Thickness of a film with (11-20) faces and the ionisation energy of In2SbAs (R3m)

Target: an ionisation energy of 4.949 eV for In2SbAs (R3m), within 0.010 eV. Variable: thickness of a film with (11-20) faces. Method: PBEsol in the unnamed plane-wave code. Only the following settings are available: 4.5, 6.7, 8.9 and 11.2 Å.

First run: 6.7 Å, giving 4.767 eV.

The result is below the target. To find the direction, a second run is made at 4.5 Å. Result: 4.954 eV. The tolerance is met. The search stops here.